Among 12 crystals of space group R3m that contain nitrogen, we search for one whose mean nearest-neighbour distance is 1.9077 Å within 0.0100 Å. The candidates are calculated one by one with PBEsol, using VASP. Below are the candidates together with their known mean atomic mass.

| candidate | mean atomic mass (u) |
|---|---|
| Al2In3P4N | 53.6 |
| ZrNb4C2N3 | 52.9 |
| Sc2Ga2InN5 | 41.4 |
| Co2NF | 37.7 |
| ScAl2GaN4 | 28.1 |
| Ti3Mo2C2N3 | 40.2 |
| YAlN2 | 36.0 |
| Zr2Hf2N3 | 83.1 |
| Sc2Al3In2N7 | 35.6 |
| Zr2Hf3NO4 | 79.6 |
| HfTiSiN | 67.1 |
| TiNb3CN3 | 47.6 |

For crystals of space group R3m that contain nitrogen, earlier calculations show that the mean nearest-neighbour distance is mostly larger where the mean atomic mass is higher. We made use of this trend when choosing candidates.

1. For Co2NF, the first candidate, the calculated mean nearest-neighbour distance is 1.8470 Å.
2. The result is below the target. We therefore pick Sc2Ga2InN5, whose mean atomic mass is higher at 41.4 u, and obtain 2.1890 Å.
3. A linear estimate from the last two results gives a mean atomic mass of about 38.4 u. The closest remaining candidate is Ti3Mo2C2N3, at 40.2 u. It gives 2.1117 Å.

After three runs, the search ends without a match. The results so far and the rule that guided the search both point to a wanted crystal with a mean atomic mass between 37.7 u and 40.2 u, but none of the candidates not yet tried falls in that range. The closest result was that of Co2NF, at 1.8470 Å.